Which of 10 crystals that contain phosphorus has a density of 4.7 g/cm³, within 0.1 g/cm³? The density is computed one candidate at a time with PET-OMat-S in UPET. Candidates and their known mean atomic mass:

```
candidate      structure  mean atomic mass (u)
Na6BiP             P-6m2                 47.24
CdSnP2             I-42d                 73.27
AlIn7P8            P-42m                 67.41
Al3Ga3As4P2           Cm                 54.31
Al3BSbP3            P3m1                 38.30
Ga6In6Sb2AsP9         Pm                 71.02
Ba2InPO6          P4/mmm                 51.64
B4SbAsP2             R3m                 37.73
In3BP4             P-43m                 59.90
GdP            rock salt                 94.11
```

The choice uses a trend from earlier results for crystals that contain phosphorus: where the mean atomic mass is higher, the density is mostly higher too.

First up: Al3BSbP3, giving 3.1 g/cm³.

Too low. A higher mean atomic mass should help, so the next candidate is In3BP4, with a mean atomic mass of 59.90 u. It gives 4.5 g/cm³.

Linear estimate: the target sits at a mean atomic mass near 62.99 u. Of the remaining candidates, AlIn7P8 (67.41 u) is closest, giving 4.4 g/cm³.

That went against the rule of thumb: AlIn7P8 is further from the target, so more than the mean atomic mass matters. As the value fell short of the target, Ga6In6Sb2AsP9, whose mean atomic mass is higher at 71.02 u, was calculated next and gave 4.7 g/cm³.

So this one matches 4.7 g/cm³, and the search ends here.